Setting the minimum direct gap of InB2N3 (single layer) through the strain along the line at right angles to a shortest lattice vector under uniaxial stress

At which strain along the line at right angles to a shortest lattice vector under uniaxial stress does the minimum direct gap of InB2N3 (single layer) reach 4.28 eV, within 0.01 eV? Answered by HSE06 calculations in VASP. All structures had been relaxed with LDA before these calculations. Choice of setting is restricted to 0, +0.75, +1.5 and +3 %.

Run 1, at 0 %, gives 4.40 eV. Value too high at the extreme setting of the first run. That leaves settings on one side only. Next: +1.5 %, giving 4.34 eV.

By a linear estimate the target lies at about +3.00 %. Next run at +3 %, the nearest setting: 4.28 eV. That meets the target of 4.28 eV within tolerance after three runs. Search complete.

The runs described above are listed below in the order they were made.

| strain (%) | minimum direct gap (eV) |
|---|---|
| 0 | 4.40 |
| 1.5 | 4.34 |
| 3 | 4.28 |